Which of 12 films with (110) faces has an ionisation energy of 6.206 eV, within 0.100 eV? The ionisation energy is calculated with LDA in VASP, one candidate at a time.

For each candidate, the mean nearest-neighbour distance is already available from earlier work. The table lists them.

```
candidate	crystal structure	film	mean nearest-neighbour distance (Å)
CdTe(110)	zinc blende	4.5 Å	2.72
AlP(110)	zinc blende	3.8 Å	2.28
Ta2O5(110)	Cmmm	7.3 Å	1.88
InSb(110)	zinc blende	6.8 Å	2.80
TiO2(110)	I4_1/amd	5.3 Å	1.80
PbSe(110)	–	9 Å, Pb at the surface	2.85
ScAlN2(110)	P4/mmm	8.5 Å	2.05
GaCuSe2(110)	I-42d	3.9 Å	2.32
GaN(110)	zinc blende	9.5 Å	1.89
CsCl(110)	CsCl type	14.0 Å	3.41
SrO(110)	rock salt	9.0 Å	2.43
ZnSe(110)	zinc blende	7.9 Å	2.37
```

To choose among the candidates, we use what earlier results show for films with (110) faces: a larger mean nearest-neighbour distance mostly comes with a lower ionisation energy.

The first candidate is TiO2(110), with an ionisation energy of 7.520 eV. The result is too high. We move to a crystal with a larger mean nearest-neighbour distance, GaCuSe2(110) (2.32 Å), which gives 5.763 eV. Through the last two results a straight line suggests a mean nearest-neighbour distance near 2.19 Å. AlP(110), at 2.28 Å, is the nearest of the remaining candidates and gives 6.195 eV. The result is within the tolerance. This is the crystal we were searching for.